Question: which of these 14 films that contain silicon reaches an ionisation energy of 7.0 eV, within 0.1 eV? We answer it with PBEsol in VASP, one candidate per run. Earlier calculations give the band gap of each candidate. The table lists them.

```
candidate	crystal structure	film	band gap (eV)
MgSiO3(100)	C2/m	20.7 Å	3.278
Si3Br(111)	–	9 Å, H-capped, Br at the surface	0.753
Zn2Si2Sb2AsP(11-20)	–	8 Å, P at the surface	0.362
HfSi2C3(110)	Cmc2_1	9.9 Å	0.601
Sc2Si2O7(110)	C2/m	10.1 Å	4.218
Si2GeC(100)	Pmn2_1	8.1 Å	0.219
Si2CSO(010)	Cc	9.3 Å	2.001
Si2Ge3Sn(100)	I-4m2	4.1 Å, H-capped	1.378
SiGe2F(001)	–	10 Å, H-capped, F at the surface	0.577
Th5Si5S4O16(110)	–	13 Å, S at the surface	2.113
Si9C(11-20)	R3m	3.7 Å	0.627
SiO2(10-11)	–	14 Å, O at the surface	2.228
CaLi4MgSi2(11-20)	R3m	6.7 Å	0.203
HfSiO4(100)	P4/nbm	10.1 Å	3.933
```

For films that contain silicon, earlier results show that a larger band gap mostly goes with a higher ionisation energy. We use this to pick the next candidate.

Candidate 1 is Sc2Si2O7(110). We get an ionisation energy of 7.2 eV.

Too high. We move to a smaller band gap and choose HfSiO4(100), whose band gap is 3.933 eV. The result is 7.5 eV.

HfSiO4(100) gives a result further from the target. This contradicts the rule of thumb. Other things besides the band gap matter. We keep searching. Since the last result was too high, a candidate with a smaller band gap was taken. For SiO2(10-11) (2.228 eV), 7.0 eV was obtained.

This is the crystal we were looking for.